For Li2TaNbO6 (R-3), I look for the pressure that brings the lattice parameter a to 5.1543 Å, with a tolerance of 0.0050 Å. Each run is a PBE calculation in Quantum ESPRESSO 7.5. The settings at which I am able to carry out runs are 0, 2, 4 and 8 GPa.

My first run is at 0 GPa. The result is 5.2084 Å.

My result is too high at this point. Since pressure usually shortens the lattice parameters, the next setting should be 4 GPa. It gives 5.1567 Å. That meets the target: at 4 GPa the value is 5.1567 Å.